Finding the biaxial strain in the (001) plane that gives Cs2SnPbI6 (Pmc2_1) a chosen volume per atom

The biaxial strain in the (001) plane is adjusted until the volume per atom of Cs2SnPbI6 (Pmc2_1) lies within 0.1 Å³ of 41.2 Å³. Each run uses LDA as implemented in VASP. The search is restricted to -0.75, 0, +0.75 and +1.5 %, since runs are possible at these settings alone.

The initial setting is 0 %. It gives 40.8 Å³.

The last result was too low. The correction follows from the fact that stretching a crystal usually gives it more volume. The next run was made at +0.75 %. This gave 41.0 Å³.

Following a straight line through the two latest results, the target should lie near +1.50 %. The run is made at +1.5 % and yields 41.3 Å³.

The result meets the target of 41.2 Å³ within the tolerance. No further run is needed, and the search ends after three runs.